At which share of Sc replaced by Ga does the formation energy of Sc2GeO5 (C2/c) come to -2.7459 eV/atom, to within 0.0800 eV/atom? This is answered here by PBEsol calculations using VASP 6.6.1. No settings other than 0, 33.3, 41.7, 91.7 and 100 % are available for runs.

Starting at 33.3 %, the calculation yields -2.5863 eV/atom. This is too high. Since one run does not show which direction to take, a second run is made at 0 %, giving -2.9750 eV/atom. Although the target of -2.7459 eV/atom lies between the results for the adjacent settings 0 % and 33.3 %, both results are outside the tolerance, and the search is closed without a match. The closest value, -2.5863 eV/atom, is obtained at 33.3 %. Interpolating linearly between the two results gives about 19.6 % for the target.